The aim is to find, among 10 films with (100) faces, one with a surface energy of 0.31 J/m² to within 0.05 J/m². Candidates are calculated one after another using r2SCAN in VASP 6.6.1.

The following table lists the mean nearest-neighbour distance of each candidate, known from earlier calculations.

```
candidate        crystal structure    film  mean nearest-neighbour distance (Å)
Li2GePbS4(100)               I-42m  13.0 Å                               2.3682
GeO2(100)                     Pbcn   8.6 Å                               1.8305
AlGa2Sb2As(100)               Imm2   6.4 Å                               2.5594
Sr4CoCuN4(100)                C2/m  18.6 Å                               2.0919
Al2B3As5(100)                   C2  16.5 Å                               2.1703
In2O3(100)                    C2/m   5.8 Å                               2.0898
Ge2Sn3(100)                 P4/mbm   8.0 Å                               2.7850
CdHg4S5(100)                  Imm2   6.2 Å                               2.5025
RbO(100)                      Immm   8.3 Å                               2.1246
Mg2Cu2SnSb(100)             Pmn2_1   6.5 Å                               2.6067
```

Previous results show a trend within films with (100) faces: a larger mean nearest-neighbour distance mostly goes with a lower surface energy. The search uses this to choose.

As a starting point, RbO(100) is calculated, giving a surface energy of 0.45 J/m². Because the last result is too high, Li2GePbS4(100) is chosen next for its larger mean nearest-neighbour distance, 2.3682 Å. It yields 0.45 J/m². Since the result exceeds the target, the next candidate is CdHg4S5(100), with a larger mean nearest-neighbour distance of 2.5025 Å. Its result is 0.32 J/m². With a result of 0.32 J/m², CdHg4S5(100) meets the target of 0.31 J/m², and the search ends after three runs.